At what biaxial strain in the (100) plane does the in-plane stress of MgZn3Cd2O6 (Cm) reach 2.4 GPa, within 0.3 GPa? Calculations with PW91 in SIESTA answer this question. Only the settings -2, -1, +1 and +2 % can be computed.

The search starts at +1 %, where the value is 1.2 GPa.

The current value is too low. Since more stretching needs more tensile stress, the setting should move accordingly. The next run uses +2 %. Its value is 2.6 GPa.

With this result the target is met within the tolerance. In total the search took two runs.